# Which pressure gives AlN (wurtzite) the wanted lattice parameter a

The aim is to find the pressure at which the lattice parameter a of AlN (wurtzite) comes to 3.083 Å, within 0.004 Å, using PBEsol calculations in Quantum ESPRESSO 7.5. Calculations can be carried out only at the following settings: 0, 5, 10, 15 and 20 GPa.

The first run, at 0 GPa, gives 3.115 Å.

So far the result is too high, and pressure usually shortens the lattice parameters. This points to 10 GPa as the next setting, which yields 3.071 Å.

Using a straight line through the last two runs, the estimate is about 7.3 GPa. The nearest setting, 5 GPa, yields 3.092 Å.

The search ends without a match. Settings 5 GPa and 10 GPa are neighbours, and their results bracket the target of 3.083 Å, yet both fall outside the tolerance. Of the two, 5 GPa comes closest at 3.092 Å. Linear interpolation places the target at about 7.1 GPa.